To find a crystal with a minimum optical phonon frequency of 53.4 cm⁻¹, within 3.0 cm⁻¹, among 10 crystals that contain phosphorus, we calculate the minimum optical phonon frequency of the candidates one by one, with PET-OMat-S in UPET 0.3.1. For each candidate the bulk modulus is known from earlier calculations, and the values are as follows.

```
candidate         bulk modulus (GPa)
Al2Ga3As4P (R3m)                  65
Sr3BiP (P-6m2)                    25
NiReP (P-62m)                    256
ZnAlPS (R3m)                      74
Sc2AlP3 (Immm)                    93
AlGa2In3P6 (Pm)                   69
LiLaGeP2 (Pmmm)                   62
Al4In4P3N5 (Pm)                  105
VMoP2 (P3m1)                     185
Al4PN3 (P-43m)                   155
```

We are guided by earlier results for crystals that contain phosphorus, in which those with a higher bulk modulus mostly show a higher minimum optical phonon frequency.

Our first choice is Al2Ga3As4P. The result is 46.9 cm⁻¹.

Since the value is too low, we pick a candidate with a higher bulk modulus. That is ZnAlPS, at 74 GPa, which yields 88.3 cm⁻¹.

The result exceeds the target. Next comes AlGa2In3P6, with a lower bulk modulus of 69 GPa, and it gives 54.4 cm⁻¹.

The search is complete after three runs, since this crystal meets the requirement.